Target: a volume per atom of 9.551 Å³ ± 0.010 Å³ for CuPN2 (I-42d). The setting varied is biaxial strain in the (110) plane, and each run is an r2SCAN-L calculation in VASP. The available settings are limited to -2.4, -1.6, -0.8 and 0 %.

At -2.4 %, the starting point, the result is 9.387 Å³. It is known that stretching a crystal usually gives it more volume. As the value at this point was too low, -0.8 % was chosen next and returned 9.555 Å³. The result falls within the tolerance, which completes the search.